This part searches for a value of the biaxial strain in the (100) plane that brings the mean nearest-neighbour distance of CuInS2 (I-42d) to 2.3411 Å. Results within 0.0008 Å count as a match. The method is PET-MAD-S 1.6, and the program is UPET. Runs are possible only at the following settings: -3, -2, -1 and 0 %.

The first calculation is at 0 %. The result is 2.3560 Å. So far the result is too high. Since stretching a crystal usually moves its atoms apart, the next setting should be -1 %. The run with -1 % gives 2.3510 Å.

Following a straight line through the last two points, the target lies near -3.0 %. The next run is therefore at -3 %. It gives 2.3408 Å. This is within the tolerance. The search is complete.